Which of 10 films with (100) faces had an ionisation energy of 5.2 eV, within 0.1 eV? We calculated one candidate after another with PBEsol in VASP.

The table below lists the mean nearest-neighbour distance of each candidate from earlier calculations.

\begin{tabular}{lrrr}
\hline
candidate & crystal structure & film & mean nearest-neighbour distance (Å) \\
\hline
RuPbO4(100) & P-42\_1m & 4.7 Å & 1.8763 \\
K2Zn6O7(100) & P4\_2/mnm & 10.8 Å & 2.0124 \\
HfTiO4(100) & P-42\_1m & 7.1 Å & 1.9044 \\
SiGeO4(100) & P-42\_1m & 4.3 Å & 1.7427 \\
AgAuTe(100) & Cmcm & 8.8 Å & 2.6699 \\
KCdSb(100) & P4/nmm & 14.4 Å & 3.0822 \\
HfO2(100) & P4\_2/nmc & 10.7 Å & 2.0158 \\
MgTa2O6(100) & P4\_2/mnm & 4.7 Å & 1.8833 \\
CsPbBr3(100) & I4/mcm & 8.1 Å & 2.9963 \\
Ga2AsP(100) & Pmn2\_1 & 5.9 Å & 2.3656 \\
\hline
\end{tabular}

We relied on a trend seen earlier for films with (100) faces, where those with a larger mean nearest-neighbour distance mostly had a lower ionisation energy. The ionisation energy of HfTiO4(100), the first candidate, was 7.6 eV. Since the result was too high, we chose AgAuTe(100), with a larger mean nearest-neighbour distance of 2.6699 Å. It gave 4.9 eV. Since the result was too low, we chose Ga2AsP(100), with a smaller mean nearest-neighbour distance of 2.3656 Å. It gave 5.2 eV. It met the target of 5.2 eV, so no further crystals were examined.